The question is at which thickness of a hydrogen-capped film with (11-20) faces the band gap of SiC (wurtzite) comes to 2.94 eV, within 0.04 eV. The runs use PBEsol in SIESTA. These calculations start from structures relaxed with another method, r2SCAN. The available settings are 4.6, 6.2, 7.7 and 9.2 Å. No other setting can be run.

Run 1 is at 6.2 Å. It gives 3.30 eV.

The value so far is too high. A second run follows at 9.2 Å, to see which way to go. Result: 2.71 eV.

Between 6.2 Å and 9.2 Å the value crosses the target. A run at 7.7 Å follows and gives 2.92 eV.

This is within the tolerance. The search ends.